**Which of the crystals of three elements had the minimum direct gap we wanted**

The question was which of 14 crystals of three elements had a minimum direct gap of 6.5 eV, within 0.2 eV. We calculated the minimum direct gap one candidate at a time, with HSE03 in VASP 6.6.1. All the crystal structures had been relaxed beforehand with PBE, and those were the structures the calculations used.

The table below gave the mean atomic mass of each candidate, known before the search started.

```
candidate  structure  mean atomic mass (u)
GeSnTe2         R-3m                 111.6
HfTiO4         I-4m2                  48.4
YScO3            R3c                  36.4
Ga5InAs6          Cm                  76.1
ZrSiC2        P6_3mc                  35.8
ZnSiN2          P3m1                  30.4
ZrSiO4            C2                  30.6
ZrSi2C3       P6_3mc                  30.6
Pb3TeSe2        Immm                 151.2
Sc4InN5         I4/m                  36.5
Cu2SiO3       Cmc2_1                  33.9
ScAlO3           R3c                  24.0
Mg2As2O7        C2/m                  28.2
LaScO3          P3m1                  46.4
```

Among crystals of three elements, earlier results showed a higher mean atomic mass mostly going with a smaller minimum direct gap, and that guided which candidate we picked.

First up was LaScO3. Its minimum direct gap was 5.0 eV.

It was too low, so we went for a crystal with a lower mean atomic mass. That was ScAlO3, at 24.0 u, and it came out at 6.5 eV.

This was the crystal we wanted, so we stopped there.